Runs with PET-MAD-S 1.6 in UPET 0.3.1 search for the shear strain between [001] and [110] that brings the mean nearest-neighbour distance of Ba2Ti2Fe2As4O (I4/mmm) to 2.45 Å, within 0.01 Å. Runs are possible only at 0, +2.25, +4.5 and +6.75 %.

Starting at +2.25 % yields 2.48 Å. The value exceeds the target. To find the direction, a second run is made at +6.75 %. Result: 2.45 Å. Here the search ends, since the result is within the tolerance.